### Searching films that contain indium for a crystal with the ionisation energy I need

The aim is to find, among 11 films that contain indium, a crystal whose ionisation energy is 5.528 eV to within 0.030 eV. Each candidate is calculated in turn with HSEsol using the unnamed plane-wave code. These calculations start from structures that had already been relaxed with PBEsol. The candidates and their band gaps, as obtained in earlier calculations, are as follows:

```
candidate          crystal structure    film  band gap (eV)
In2TlP3(11-20)                  P3m1   8.4 Å          1.571
InAlN2(11-20)                   R-3m   6.2 Å          0.356
Sc4InN5(100)                    C2/m  18.4 Å          0.494
YSc2In2N5(100)                  C2/m  18.7 Å          0.248
InN(10-10)                  wurtzite  15.3 Å          0.808
Al3InSb3As(11-20)                R3m  13.0 Å          0.777
InAgO2(11-20)                   R-3m   4.9 Å          1.786
AlInSbAs(11-20)                 P3m1   8.6 Å          1.788
Ga2InAs3(100)                   Imm2   8.2 Å          1.640
GaIn2Sb2As(100)                 Imm2   8.8 Å          1.316
In2Ag3BiO6(010)                 C2/m  15.3 Å          2.510
```

The choice of candidates is guided by earlier results for films that contain indium, in which a larger band gap has mostly gone together with a higher ionisation energy.

Starting with Sc4InN5(100), the calculation gives 3.688 eV. Being too low, this calls for a candidate with a band gap that is larger. In2Ag3BiO6(010), at 2.510 eV, gives 5.607 eV. As the result lies above the target, the search continues with AlInSbAs(11-20), where the band gap is smaller at 1.788 eV, and obtains 5.474 eV. Going by the results so far and the rule that guided the search, the crystal we want should have a band gap somewhere between 1.788 eV and 2.510 eV, but none of the candidates still untried falls in that range. The closest result came from AlInSbAs(11-20), at 5.474 eV, so this is where the search ends after three runs.